Matching a target band gap within a set of crystals that contain hydrogen

Which of 9 crystals that contain hydrogen has a band gap of 6.2 eV, within 0.1 eV? The band gap is calculated with rMGGAC in VASP for one candidate at a time. Before these calculations, all structures had been relaxed with HSE06+D3.

Known mean atomic mass for all candidates:

```
candidate  structure  mean atomic mass (u)
H4CN2O          Pnma                  7.51
TeH4CN2         Pnma                 21.46
H4SeCN2       Pmc2_1                 15.38
H4SeCN2      P-42_1m                 15.38
H4CSN2       P-42_1m                  9.51
H5C9SClO         P-1                 11.57
ZnH6C2        P2_1/c                 10.61
H4CSN2        Pmc2_1                  9.51
H4CN2O       P-42_1m                  7.51
```

Earlier results for crystals that contain hydrogen show that those with a higher mean atomic mass mostly have a smaller band gap. This guides the choice of candidates.

Candidate 1, H4CSN2 (Pmc2_1): band gap 4.2 eV. The value is too low. H4CN2O (Pnma), with a lower mean atomic mass of 7.51 u, comes next and gives 6.3 eV. This crystal is the one sought. Search complete.